## Finding a suitable formation energy among crystals of four elements

One by one, 10 crystals of four elements are calculated with LDA in Quantum ESPRESSO, with the goal of finding a formation energy of -0.63 eV/atom within 0.09 eV/atom. The following table gives the mean atomic mass, already available for all candidates.

| candidate | structure | mean atomic mass (u) |
|---|---|---|
| Mn6NiPtN2 | P4/mmm | 61.1 |
| Ti3NbAl2C2 | P-3m1 | 39.3 |
| Sr2TiNbO6 | P4/mmm | 41.2 |
| WMoSe2S2 | P-6m2 | 83.6 |
| GaInSbAs | P3m1 | 95.3 |
| VCrMo2N4 | P-3m1 | 43.9 |
| Sc2Al2InN5 | C2/m | 32.9 |
| Ta2Nb2BC | P-3m1 | 95.1 |
| AlGa4As3P2 | R3m | 59.3 |
| Ba4SrSn5O15 | P4/mmm | 58.8 |

Among crystals of four elements, a higher mean atomic mass has mostly gone together with a higher formation energy in earlier results, and the search makes use of this. The search starts with GaInSbAs, whose formation energy is found to be -0.08 eV/atom. Since the value is too high, we move to a crystal with a lower mean atomic mass, namely WMoSe2S2 at 83.6 u. Its result is -0.84 eV/atom. Fitting a straight line to the last two results places the target at a mean atomic mass of about 86.8 u. Among those left, Ta2Nb2BC with 95.1 u comes closest, and the calculation returns -0.44 eV/atom. The search can be summarised briefly. Its guiding rule and the values found so far indicate a mean atomic mass between 83.6 u and 95.1 u for the wanted crystal. No candidate left to try has a value in that window, and so the search concludes without a result. Across the three runs, the value nearest the mark was -0.44 eV/atom, obtained for Ta2Nb2BC.